Adjusting the pressure to set the volume per atom of NbAlRu2 (Heusler)

To determine at which pressure the volume per atom of NbAlRu2 (Heusler) comes to 14.05 Å³ (within 0.03 Å³), we performed a series of r2SCAN calculations with VASP 6.6.1. Runs can be carried out only at 0, 3, 6, 9 and 12 GPa, with no intermediate settings.

The search starts at 0 GPa with a result of 14.70 Å³. So far the value is too high. It is known that pressure lowers the volume per atom, and the search therefore continues with 3 GPa, for which we obtain 14.52 Å³. From a straight line through the last two points, the target should lie at roughly 10.8 GPa. The run at 12 GPa, the nearest setting available, yields 14.07 Å³. This agrees with the target of 14.05 Å³ within the tolerance, and the search therefore ends here.